# Finding the thickness of a film with (100) faces at which TiAl2Cu (Imm2) reaches a target density of states near the Fermi level

For TiAl2Cu (Imm2), which thickness of a film with (100) faces brings the density of states near the Fermi level to 0.87 states/eV per atom? We accept a result within 0.02 states/eV per atom. Calculations are done with PBE, using GPAW. The available settings are 4.1, 5.5, 6.8 and 8.2 Å. No other values can be run.

The first run is at 5.5 Å. It gives 1.14 states/eV per atom. That is above the target. A single run cannot tell the direction, so we also try 4.1 Å. It gives 1.21 states/eV per atom. That moved away from the target. We turn around and try 6.8 Å. The result is 0.98 states/eV per atom. Right direction, too short a step. Next run: 8.2 Å. Result: 0.88 states/eV per atom. This meets the target of 0.87 states/eV per atom. The search took four runs.

Below are all the runs from above. They appear in the order in which they were made.

| thickness (Å) | DOS within 0.2 eV of the Fermi level (states/eV per atom) |
|---|---|
| 5.5 | 1.14 |
| 4.1 | 1.21 |
| 6.8 | 0.98 |
| 8.2 | 0.88 |